This record covers a search among 10 crystals of two elements for a minimum direct gap of 2.18 eV within 0.50 eV. The minimum direct gap of each candidate was calculated individually, using G0W0@PBE in VASP. Before these calculations, all structures were relaxed with PBEsol. Known values of the mean atomic mass for the candidates are tabulated below.

```
candidate    structure  mean atomic mass (u)
InI               Cmcm                 120.9
SiO2             I-42d                  20.0
HfO2            P3_121                  70.2
BeF2            rutile                  15.7
TiO2            P2_1/c                  26.6
CaTe       zinc blende                  83.8
BN            wurtzite                  12.4
BeTe          wurtzite                  68.3
BeF2            P3_121                  15.7
SiSn             P-6m2                  73.4
```

Earlier results for crystals of two elements showed that those with a higher mean atomic mass mostly had a smaller minimum direct gap. This trend was used to choose the next candidate. The initial candidate, BeF2 (P3_121), yielded a minimum direct gap of 13.13 eV. Since the value exceeded the target, InI was chosen for its higher mean atomic mass of 120.9 u. The result was 1.61 eV. To bring the value up, a lower mean atomic mass was needed. CaTe, at 83.8 u, was calculated and returned 4.44 eV. The search was closed after three runs with no crystal found. The guiding rule and the results placed the required mean atomic mass between 83.8 u and 120.9 u. No remaining candidate had a mean atomic mass in that interval. The nearest value recorded was 1.61 eV, for InI.